Which of 13 crystals that contain oxygen had a longitudinal speed of sound of 8.34 km/s, to within 0.10 km/s, was determined by calculating one candidate at a time with MACE-MPA-0 in MACE. The volume per atom of each candidate was known from earlier calculations and is listed in the table below.

| candidate | volume per atom (Å³) |
|---|---|
| MgGa2In2CdO8 (Cm) | 12.722 |
| KNbO3 (cubic perovskite) | 13.354 |
| Ba2TaAlO6 (P4/mmm) | 13.387 |
| ZrMnO3 (R3c) | 13.056 |
| ZrSiN2O (Cm) | 14.789 |
| MgZn5Al3GaO12 (Cm) | 11.068 |
| ScPO4 (Cmmm) | 9.717 |
| SnPb3O6 (R-3) | 15.070 |
| BaSrHfTiO6 (Pmmm) | 13.593 |
| HfNb3O8 (Imm2) | 12.434 |
| SrAl2SnO6 (R3) | 11.130 |
| MgHf2ZnO6 (R3) | 11.852 |
| ScInSiSnO7 (P1) | 13.478 |

Since earlier results for crystals that contain oxygen had mostly paired a larger volume per atom with a lower longitudinal speed of sound, this relation was used to pick the next candidate.

ScInSiSnO7 was calculated first and gave 5.85 km/s. The value lay below the target. ScPO4, with a smaller volume per atom of 9.717 Å³, was calculated next and gave 9.67 km/s. A linear estimate from the last two results placed the target near a volume per atom of 11.026 Å³. The closest remaining candidate was MgZn5Al3GaO12, at 11.068 Å³, which gave 6.95 km/s. The search ended without a match. From the results so far and the rule that guided the search, the wanted crystal was expected to have a volume per atom between 9.717 Å³ and 11.068 Å³, but none of the untried candidates fell in that range. The closest result was that of ScPO4, at 9.67 km/s.